We search 9 crystals of space group Cmcm for one with a shear modulus of 91.87 GPa to within 2.00 GPa, computing each candidate in turn with MACE-MPA-0+D3(BJ) in MACE. The candidates and their formation energy, as obtained in earlier calculations, are:

\begin{tabular}{lr}
\hline
candidate & formation energy (eV/atom) \\
\hline
SrAgPO4 & -2.369 \\
BaSrHf2O6 & -3.624 \\
MgAgPO4 & -2.191 \\
CuAgS & -0.105 \\
Lu3NbO7 & -3.545 \\
PbGeO3 & -1.542 \\
CaAgPO4 & -2.400 \\
CuAgSe & -0.018 \\
SiPbO3 & -2.024 \\
\hline
\end{tabular}

Earlier results for crystals of space group Cmcm show that a higher formation energy mostly goes with a lower shear modulus, which guides the choice of candidates.

First, Lu3NbO7 is calculated, yielding 78.05 GPa. The result falls short of the target. We turn to BaSrHf2O6, whose formation energy is lower at -3.624 eV/atom, and obtain 91.88 GPa. After two runs, this crystal is identified as the one sought.